## Finding a crystal with a set band gap among crystals of space group P6_3/mmc

Which of 11 crystals of space group P6_3/mmc has a band gap of 1.50 eV, within 0.20 eV? The band gap is calculated with HSE06 in the unnamed plane-wave code, one candidate at a time.

The mean atomic mass of each candidate is already known:

| candidate | mean atomic mass (u) |
|---|---|
| GaN | 42 |
| KCl | 37 |
| MoS2 | 53 |
| MgO | 20 |
| BP | 21 |
| Ge | 73 |
| N | 14 |
| BaTe | 132 |
| PbTe | 167 |
| SnTe | 123 |
| KBr | 60 |

Among crystals of space group P6_3/mmc, a higher mean atomic mass has mostly gone with a smaller band gap in earlier results, and the search uses this.

The calculation for KBr, the first candidate, yields 5.30 eV.

Above the target. Next is BaTe, whose mean atomic mass is higher at 132 u, with a result of 2.68 eV.

The linear estimate is a mean atomic mass of about 164 u. Of the remaining candidates, PbTe comes closest with 167 u, and it gives 1.56 eV.

PbTe meets the target with 1.56 eV, after three runs.